Which of these 12 films that contain aluminium has an electron affinity of 4.045 eV, within 0.080 eV? The electron affinity is calculated for one candidate at a time with PBE in VASP. Here is the band gap of each candidate, from earlier calculations.

| candidate | crystal structure | film | band gap (eV) |
|---|---|---|---|
| GaAlAs2(11-20) | P3m1 | 10.1 Å | 1.34 |
| Al3Ga2As5(100) | I-4m2 | 6.1 Å | 0.33 |
| ScAlN2(100) | C2/m | 6.6 Å | 1.24 |
| AlGaS3(100) | C2/m | 7.6 Å | 1.31 |
| YSc2AlN4(11-20) | R3m | 6.4 Å | 1.32 |
| Al4SbAs3(11-20) | R3m | 4.1 Å | 1.79 |
| Al2GaAs3(100) | I-4m2 | 8.1 Å | 1.13 |
| AlIn4As5(11-20) | R3m | 4.3 Å | 1.60 |
| Al4As3F3(010) | Cm | 7.9 Å | 1.87 |
| Al3Ga2Sb5(11-20) | R3m | 8.8 Å | 0.73 |
| AlAs(11-20) | wurtzite | 8.1 Å | 1.74 |
| InAlN2(11-20) | P3m1 | 10.0 Å | 0.96 |

For films that contain aluminium, the band gap and the electron affinity have mostly moved in opposite directions in earlier results. So we pick candidates with that in mind.

1. The first candidate is AlAs(11-20). Its electron affinity comes out at 3.764 eV.
2. The last result sits below the target. Next comes AlIn4As5(11-20), with its smaller band gap of 1.60 eV, and it gives 3.609 eV.
3. This time the band gap misled, and the result for AlIn4As5(11-20) moved away from the target. The search goes on. Since the result is too low, we turn to GaAlAs2(11-20), which has a smaller band gap (1.34 eV). It gives 3.911 eV.
4. By a linear estimate, the target needs a band gap of about 1.22 eV. Among the remaining crystals, ScAlN2(100) is closest at 1.24 eV. Its result is 2.746 eV.
5. Against the rule of thumb, ScAlN2(100) ends up further from the target. The band gap is not the only thing that matters here. Since the result is too low, we turn to Al3Ga2As5(100), which has a smaller band gap (0.33 eV). It gives 4.882 eV.
6. The linear estimate is a band gap of about 0.69 eV. Al3Ga2Sb5(11-20), whose band gap is 0.73 eV, comes nearest and gives 3.993 eV.

This crystal meets the target, and we stop.